This search looks for the pressure that gives GeBi2Te4 (R-3m) a lattice parameter a of 4.3767 Å, within 0.0100 Å. All runs use rVV10 in Quantum ESPRESSO. Only a fixed set of settings is available for runs, namely 0, 2, 4 and 8 GPa.

The first run, at 0 GPa, gives 4.4341 Å.

We know that pressure usually shortens the lattice parameters. With the current value too high, that points toward 2 GPa, which comes out at 4.3724 Å.

This is close enough to the target of 4.3767 Å, which ends the search after two runs.

For reference, interpolation between the runs gives about 1.86 GPa for exactly 4.3767 Å.